## Thickness of a film with (110) faces needed for a target mean nearest-neighbour distance in AlNi (CsCl type)

Target: a mean nearest-neighbour distance of 2.4401 Å for AlNi (CsCl type), within 0.0010 Å. Setting varied: thickness of a film with (110) faces. Method: PBEsol in VASP. Values are available at 6.1, 10.1, 14.2 and 18.2 Å. Other settings have no entries.

The first run, at 14.2 Å, gives 2.4499 Å.

This is above the target, and the direction is not yet known. The next run is at 10.1 Å and gives 2.4405 Å.

The result is within the tolerance, so no further run is needed.